**Screening crystals that contain yttrium for a chosen value of the volume per atom**

We have 11 crystals that contain yttrium and want one with a volume per atom of 15.07 Å³, give or take 0.50 Å³. The volume per atom is obtained from PBE calculations in VASP, for one candidate after another.

The table below gives the known mean atomic mass of each candidate.

| candidate | mean atomic mass (u) |
|---|---|
| YCr4As2 (Pnnm) | 63.8 |
| YCr2Ge (Ama2) | 66.4 |
| Y5Co2Sb (I4/mcm) | 85.5 |
| LuYTa2O8 (P2) | 62.8 |
| La2YAlO6 (R-3) | 49.0 |
| Y2AlGa3In2N8 (Pm) | 47.2 |
| La9Y2In9Fe4 (Cmmm) | 111.9 |
| YAlO3 (R-3) | 32.8 |
| YCr2Ni3 (P6/mmm) | 61.5 |
| NaYMn2O6 (P-6m2) | 31.8 |
| Y3Ni7B2 (P6_3/mmc) | 58.3 |

We choose with a rule drawn from earlier results for crystals that contain yttrium: a higher mean atomic mass mostly means a larger volume per atom. The search begins with LuYTa2O8, which gives 12.47 Å³. The result lies below the target. We therefore move to YCr2Ge, with a higher mean atomic mass of 66.4 u, and obtain 16.80 Å³. That is too high, so next we take a crystal with a lower mean atomic mass: YCr4As2, whose mean atomic mass is 63.8 u. It gives 14.95 Å³. This result is within the tolerance of the target value, so the search stops, having needed three runs.